## Matching a wanted shear modulus with one of the crystals of four elements

To find which of 11 crystals of four elements has a shear modulus of 32.48 GPa, within 6.00 GPa, we run PET-OMat-S calculations in UPET on one candidate at a time.

Earlier calculations give the mean nearest-neighbour distance of each candidate:

| candidate | structure | mean nearest-neighbour distance (Å) |
|---|---|---|
| Al6AsP2N3 | P31m | 2.05 |
| ZnCdHg4S6 | Cm | 2.49 |
| Al4AgAu2Pt | P2_1 | 2.58 |
| Ge3TeSeS | P3m1 | 2.69 |
| MgMn6Ga3As3 | P-6m2 | 2.55 |
| CaZrNi4Ge4 | C2/m | 2.47 |
| Al4NiCuIr2 | Cmmm | 2.55 |
| Ta8NbWC10 | P2/m | 2.23 |
| Ti2AlCo2Ir | Amm2 | 2.56 |
| Ta2Nb3V2C7 | R3m | 2.18 |
| Mg2Cd2TeSe3 | C2 | 2.65 |

Among crystals of four elements, a larger mean nearest-neighbour distance mostly goes with a lower shear modulus, according to earlier results. This helps us choose.

Candidate one is Al6AsP2N3, and its shear modulus is 57.50 GPa. To come down, we choose Ta2Nb3V2C7, whose mean nearest-neighbour distance is larger, at 2.18 Å. Its result is 178.04 GPa. The rule of thumb fails for Ta2Nb3V2C7: its result moved away from the target. The mean nearest-neighbour distance is not the whole story, so we go on. To come down, we choose Ge3TeSeS, whose mean nearest-neighbour distance is larger, at 2.69 Å. Its result is 19.16 GPa. From the last two results, a linear estimate gives a mean nearest-neighbour distance of about 2.65 Å. We take Mg2Cd2TeSe3, the nearest remaining crystal at 2.65 Å, and get 15.15 GPa. Against the rule of thumb, Mg2Cd2TeSe3 took us away from the target. The mean nearest-neighbour distance alone does not decide the result, so the search goes on. Since the value is too low, the next candidate has a smaller mean nearest-neighbour distance: Al4AgAu2Pt with 2.58 Å, giving 35.28 GPa. That matches 32.48 GPa closely enough, and we have found our crystal.